We sought the share of Cl replaced by Br at which the band gap of NaCl (rock salt) reaches 4.47 eV, within 0.05 eV. The band gap was calculated with PBE in VASP 6.6.1. Only 0, 25, 50, 75 and 100 % are available as settings for the runs.

At 25 %, the result is 4.73 eV. Since the result is too high, we tried 75 % to see the trend. It gives 4.27 eV. A straight line through the last two runs reaches the target at about 53 %. The nearest available setting is 50 %, which gives 4.47 eV. The target was 4.47 eV, and this result is within the tolerance. The search ended after three runs.